Screening crystals that contain aluminium for a target density

The aim here is to find which of 12 crystals that contain aluminium has a density of 9.6 g/cm³ within 0.4 g/cm³, calculating the density with PBE in Quantum ESPRESSO 7.5 for one candidate at a time.

For every candidate, the table below gives the mean atomic mass, which was known beforehand.

| candidate | structure | mean atomic mass (u) |
|---|---|---|
| Sc2AlN3 | C2/m | 26 |
| Zn3AlGa2Tl3O12 | Cm | 56 |
| AlRu2Mo | P4/mmm | 81 |
| AlCuAgPt | Pmmm | 98 |
| AlRu2BiO6 | R3 | 53 |
| YAl2P | P6_222 | 43 |
| AlPO4 | P6_3mc | 20 |
| AlRu3W3Si2 | P-62m | 104 |
| AlGa3O6 | R3 | 33 |
| Al2PN | P-4m2 | 25 |
| Al2CoNi | R3m | 43 |
| Al2Cu3Ir3 | R-3m | 103 |

Earlier results for crystals that contain aluminium show that those with a higher mean atomic mass mostly have a higher density, and this guided the choice of candidates.

Starting with Sc2AlN3, the calculation yields 4.2 g/cm³. The value is too low, which points to a crystal with a higher mean atomic mass, and Zn3AlGa2Tl3O12, whose mean atomic mass is 56 u, yields 7.3 g/cm³. A linear estimate from the two latest results places the target near a mean atomic mass of 78 u, so AlRu2Mo, whose mean atomic mass of 81 u is the closest among those remaining, is next. It gives 9.4 g/cm³. This crystal meets the target within the tolerance and ends the search.